## Target lattice parameter a for TiSn3Se6S2 (P3m1): search over pressure

This search targets a lattice parameter a of 3.68 Å, within 0.01 Å, for TiSn3Se6S2 (P3m1), varying the pressure. All runs use PBE+D3(BJ) in GPAW. Runs can be performed at 0, 1.5, 3 and 4.5 GPa, and at no other setting.

A first calculation at 1.5 GPa gives 3.70 Å.
It is known that pressure usually shortens the lattice parameters. As the value was too high, the search moved to 4.5 GPa, and the result was 3.66 Å.
A straight line through the last two runs reaches the target at about 3.0 GPa. The nearest available setting is 3 GPa, which gives 3.68 Å.
This lies within the tolerance of the target value, and the search ends here.